Screening crystals of space group Fm-3m for a specified density of states near the Fermi level

Out of 10 crystals of space group Fm-3m, I looked for one with a density of states near the Fermi level of 1.10 states/eV per atom, within 0.03 states/eV per atom. Each candidate was calculated in turn using PBE in SIESTA. All structures had first been relaxed with PBEsol, and these relaxed structures were then used for the calculations. The following table lists the known mean atomic mass of each candidate.

| candidate | mean atomic mass (u) |
|---|---|
| Sr2CoWO6 | 51.40 |
| Cd2MoSiO6 | 44.48 |
| BaSrMo2O6 | 51.28 |
| K2LiMnF6 | 25.41 |
| Fe3Rh | 67.61 |
| FeCoNi6 | 58.37 |
| Fe3Pd | 68.49 |
| CaLaCo2O6 | 39.28 |
| Pt7Sb | 185.92 |
| MgZnAg2H6 | 31.15 |

For crystals of space group Fm-3m, earlier results suggest that a higher mean atomic mass usually goes with a higher density of states near the Fermi level. This trend helped to decide which candidate to try next.

For the first candidate, Sr2CoWO6, the density of states near the Fermi level is 0.43 states/eV per atom. The value is below the target, so the next candidate has a higher mean atomic mass. This is Pt7Sb (185.92 u), which gives 1.08 states/eV per atom. This is close enough to 1.10 states/eV per atom to meet the tolerance, so this crystal is the one that was wanted.